Let's find which pressure brings the volume per atom of Li (bcc) to 17.088 Å³, within 0.200 Å³. The calculations use PBE in Quantum ESPRESSO 7.5. We can only run the calculation at a fixed set of settings, namely 0, 1, 2 and 3 GPa.

Starting at 0 GPa, the result is 20.251 Å³. The value so far is too high. We know that pressure lowers the volume per atom, so the next setting should lie on the side that corrects this. That points to 2 GPa, which gives 18.000 Å³. If we draw a straight line through the last two runs, it reaches the target at about 2.8 GPa. The nearest setting we can use is 3 GPa, and that gives 17.198 Å³. So the result falls within the tolerance, and the search is finished after three runs.

To keep track, the table below lists every run so far in the order it was carried out.

```
pressure (GPa)  volume per atom (Å³)
0                             20.251
2                             18.000
3                             17.198
```